### Searching among crystals of two elements for a target longitudinal speed of sound

Which of 12 crystals of two elements has a longitudinal speed of sound of 4.7 km/s, within 0.1 km/s? To answer this, the longitudinal speed of sound was calculated one candidate at a time using r2SCAN+rVV10 in VASP. Since the mean atomic mass is already available for every candidate, it is given in the following table.

| candidate | mean atomic mass (u) |
|---|---|
| Hf2Pd (I4/mmm) | 154 |
| Ru3W (Cu3Au type) | 122 |
| InP (wurtzite) | 73 |
| WO3 (P4/nmm) | 58 |
| NbRu3 (Cu3Au type) | 99 |
| YBi (rock salt) | 149 |
| ZrCd3 (Cu3Au type) | 107 |
| ZrCu (CsCl type) | 77 |
| CrSi2 (P6_422) | 36 |
| ZrIn3 (Cu3Au type) | 109 |
| TiRu (CsCl type) | 74 |
| ScTe (NiAs type) | 86 |

Among crystals of two elements, previous results suggest that when the mean atomic mass is higher, the longitudinal speed of sound is mostly lower, so this relation was used to select candidates.

The first candidate is ZrIn3, whose longitudinal speed of sound comes out as 3.7 km/s. As this is too low, a crystal with a lower mean atomic mass was needed, so ScTe (mean atomic mass of 86 u) came next and gave 4.6 km/s. Since this result lies within the tolerance, this crystal is the one being looked for, and the search was complete after two runs.